To find out at which strain along [1-100] under uniaxial stress the mean nearest-neighbour distance of Ni2SeS (P-6m2) equals 2.414 Å to within 0.002 Å, a series of SevenNet-l3i5 calculations was run in SevenNet 0.13.0. Only the settings 0, +1, +2 and +3 % were available for the runs.

I started with a run at 0 %, which gives 2.429 Å. Run one used an end setting and came out too high. That leaves settings on one side only. Next is +2 %, which gives 2.399 Å. A linear estimate from the last two runs puts the target near +1.0 %, so I chose the nearest available setting, +1 %, where the result is 2.414 Å. This value is sufficiently close to the target, and so no further runs were needed.